Which pressure gives ScBP2 (Amm2) a mean nearest-neighbour distance of 2.020 Å, within 0.001 Å? This is determined with PET-OMAD-S in UPET. The settings open to calculation are 0, 4, 8 and 12 GPa, and no others.

The search starts at 0 GPa, with a result of 2.045 Å. The value so far is too high. Since pressure usually brings the atoms closer together, the next run uses 8 GPa, which gives 2.027 Å. By a straight line through the last two runs, the target lies near 11.1 GPa. At 12 GPa, the nearest available setting, the result is 2.020 Å. This meets the target within the tolerance. The search ends after three runs.